The biaxial strain in the (100) plane at which the mean nearest-neighbour distance of MnFe2Co (Cmmm) comes to 2.4687 Å, within 0.0020 Å, is sought. Calculations were performed with PET-OMat-S in UPET. No settings other than 0, +1.5, +3 and +4.5 % were considered in the calculations.

The search is started at +4.5 %, where 2.4836 Å is obtained.
The next run used +3 %, which gave 2.4695 Å. This setting was chosen on the side indicated by physics, since stretching a crystal usually moves its atoms apart and the preceding value was too high.
This value lies within the tolerance, so the search was concluded after two runs.